At which biaxial strain in the (0001) plane does the volume per atom of PdSb (NiAs type) reach 20.640 Å³, within 0.030 Å³? Calculations with LDA in SIESTA 5.4.2 answer this. Values are available at 0, +1, +2 and +3 %. Other settings have no entries.

We start at 0 %. This gives 20.031 Å³. So far the result is too low. We know that stretching a crystal usually gives it more volume. This points to +1 %, which gives 20.214 Å³.

A linear estimate from the last two runs gives about +3.3 %. We run at the nearest setting, +3 %, and get 20.625 Å³. The result is within the tolerance, so no further run is needed.